# Tuning the density of Zr2HfTiO8 (Cmmm) by biaxial strain in the (001) plane

For Zr2HfTiO8 (Cmmm), the question was at which biaxial strain in the (001) plane its density would equal 6.17 g/cm³, to within 0.01 g/cm³. Runs with PBE in VASP were made to answer it. The calculations were restricted to the settings -3, -2, -1 and 0 %, and no other values were accessible.

The search began at -1 %, which gave 6.08 g/cm³.

At this stage the result was too low. It is known that stretching a crystal usually lowers its density, so the search moved to -2 %. There the value was 6.17 g/cm³. Since this fell within the tolerance, the search stopped after two runs.